This search looked for a crystal among 9 crystals with the rock-salt structure that contain oxygen whose bulk modulus was 125.5 GPa to within 3.0 GPa. Each candidate was calculated separately with PET-OMat-S in UPET.

Values of mean nearest-neighbour distance for each candidate, taken from earlier calculations, were as follows.

<table>
<tr><th>candidate</th><th>mean nearest-neighbour distance (Å)</th></tr>
<tr><td>LaO</td><td>2.581</td></tr>
<tr><td>SrO</td><td>2.602</td></tr>
<tr><td>PbO</td><td>2.630</td></tr>
<tr><td>SmO</td><td>2.479</td></tr>
<tr><td>CaO</td><td>2.420</td></tr>
<tr><td>BeO</td><td>1.831</td></tr>
<tr><td>CoO</td><td>2.145</td></tr>
<tr><td>MgO</td><td>2.128</td></tr>
<tr><td>BaO</td><td>2.805</td></tr>
</table>

Earlier results for crystals with the rock-salt structure that contain oxygen showed that those with a larger mean nearest-neighbour distance mostly had a lower bulk modulus. This guided the choice of candidates. The first calculation, for SrO, gave 83.5 GPa. To bring the value up toward the target, CaO was taken next for its smaller mean nearest-neighbour distance of 2.420 Å. The result was 108.0 GPa. Since the last result fell short of the target, CoO was tried next, as its mean nearest-neighbour distance of 2.145 Å was smaller. It gave 162.8 GPa. The search ended without a match. Based on the results so far and the rule that guided the search, the wanted crystal was expected to have a mean nearest-neighbour distance between 2.145 Å and 2.420 Å, but none of the untried candidates fell in that range. The closest result was that of CaO, at 108.0 GPa.